## Solving for the thickness of a film with (110) faces at which Na2S (antifluorite) reaches a target minimum direct gap

Task: find the thickness of a film with (110) faces that brings the minimum direct gap of Na2S (antifluorite) to 2.502 eV. The result may deviate by 0.005 eV. We compute with PBE+D3(BJ) in CP2K. The structures used here come from a relaxation with LDA. We can run the calculation at 6.8, 11.3, 15.8 and 20.3 Å, and at no other setting.

The first run is at 11.3 Å. It gives 2.472 eV. The value lies below the target. The direction is not yet known. So we try 15.8 Å, which gives 2.502 eV. That lies within the tolerance. The search took two runs.